Of 13 crystals of four elements, I want the one whose formation energy is -1.99 eV/atom, within 0.09 eV/atom. Calculations with r2SCAN in VASP are done for one candidate at a time.

Earlier calculations already give the mean nearest-neighbour distance for every candidate. These values are collected in the following table.

| candidate | mean nearest-neighbour distance (Å) |
|---|---|
| YSc3AlN5 (Cm) | 2.17 |
| ZnBePb2As4 (I-42m) | 2.42 |
| SnBiSbTe4 (I-4m2) | 3.11 |
| Ta2PbBi2O9 (I4/mmm) | 2.11 |
| CoNi3Si2Ge2 (Pmm2) | 2.33 |
| BaSn2PbO6 (Pmm2) | 2.18 |
| Pt2Ru2Si3Ge (Pm) | 2.42 |
| BaTa2Bi2O9 (I4/mmm) | 2.12 |
| Ca2Mg4Se3S3 (P2/c) | 2.67 |
| Al3In2As4N (Cm) | 2.29 |
| YSc2InN4 (I4/mmm) | 2.31 |
| HfNb2MoC4 (C2/m) | 2.21 |
| Ni3IrSi3Ge (Pm) | 2.31 |

Among crystals of four elements, the mean nearest-neighbour distance and the formation energy have mostly risen together in earlier results: where the mean nearest-neighbour distance is larger, the formation energy is usually higher. The search uses this as a guide.

Starting with Ta2PbBi2O9, the formation energy is -2.27 eV/atom. The value falls short, so I move to BaSn2PbO6, where the mean nearest-neighbour distance is larger (2.18 Å). It gives -2.05 eV/atom. The search is complete after two runs, since this crystal is the one that was looked for.